For IrWO5 (Amm2), we ask which strain along [010] under uniaxial stress gives a uniaxial stress of 3.4 GPa, with a tolerance of 0.8 GPa, and answer it with r2SCAN runs in the unnamed code. Runs can be performed at -2, -1, +1 and +2 %, but not at any intermediate setting.

A first run at −1 % gives −4.3 GPa.

The value we have is too low, and more stretching needs more tensile stress. This places the next run at +1 %, which returns 3.9 GPa. This matches the target of 3.4 GPa within the tolerance, so the search ends.